### Finding the share of Te replaced by S at which MgTe (wurtzite) reaches a target lattice parameter b

We want the share of Te replaced by S at which MgTe (wurtzite) has a lattice parameter b of 7.43 Å. A tolerance of 0.05 Å is allowed. The runs use HSE06 in VASP 6.6.1. Runs are possible only at 0, 25, 50, 75 and 100 %.

First run: 100 %. Result: 6.98 Å. As the first run was made at an end of the range and fell short, there is just one direction left to explore. Trying 50 % gives 7.41 Å. That is close enough to 7.43 Å. We stop here.